### The biaxial strain in the (001) plane at which Al2CuRh (P4/mmm) attains a specified in-plane stress

This brief records a search for the biaxial strain in the (001) plane that brings the in-plane stress of Al2CuRh (P4/mmm) to -1.730 GPa, to within 0.400 GPa, using PBEsol as implemented in GPAW 26.7.0. Results can be obtained at -2, -1, +1 and +2 %. Intermediate or additional settings are not available.

The first run, at +1 %, gives 1.733 GPa. At this stage the result is too high. It is known that more stretching needs more tensile stress. The search therefore moves to -2 %, where the value is -3.783 GPa. A straight line through the last two runs reaches the target at about -0.9 %. The nearest available setting, -1 %, gives -1.802 GPa. This lies within the tolerance, and the search ends here.